The aim here is to find the biaxial strain in the (001) plane at which GaP (zinc blende) has a mean nearest-neighbour distance of 2.383 Å to within 0.001 Å. We address this with PBE in SIESTA 5.4.2. Runs are available at -1.6, -0.8, 0, +0.8 and +1.6 % and at no other settings.

The first run, at 0 %, gives 2.398 Å. The value so far is too high. Since stretching a crystal usually moves its atoms apart, the next run moved to -1.6 %, which gave 2.383 Å. This meets the target: at -1.6 %, the result is 2.383 Å, after two runs in total.